## Tuning the density of TiRu (CsCl type) by biaxial strain in the (110) plane

Calculations with PBEsol in VASP 6.6.1 were used to determine the biaxial strain in the (110) plane for which TiRu (CsCl type) reaches a density of 8.860 g/cm³, within 0.020 g/cm³. Calculations are available only at -1.6, -0.8, 0, +0.8 and +1.6 %, so the answer is limited to these settings.

A first calculation at 0 % yields 8.766 g/cm³. Given that stretching a crystal usually lowers its density, a value that is too low points toward -0.8 %, and the run there gave 8.847 g/cm³. With 8.847 g/cm³ at -0.8 %, the target of 8.860 g/cm³ is met, and the search ends after two runs.